## Finding the share of Bi replaced by Sb at which PbBi2Te4 (single layer) reaches a target mean nearest-neighbour distance

For PbBi2Te4 (single layer), we look for the share of Bi replaced by Sb that gives a mean nearest-neighbour distance of 3.112 Å within 0.001 Å. Each run is a calculation with MACE-MPA-0 in MACE. Calculations can be carried out only at the following settings: 0, 16.7, 66.7, 83.3 and 100 %.

We begin at 100 % and obtain 3.109 Å.

An extreme setting was tried first. Its result falls short of the target, which leaves settings on one side only. Next: 83.3 %, with 3.112 Å. This result lies within the tolerance of the target, and the search ends here.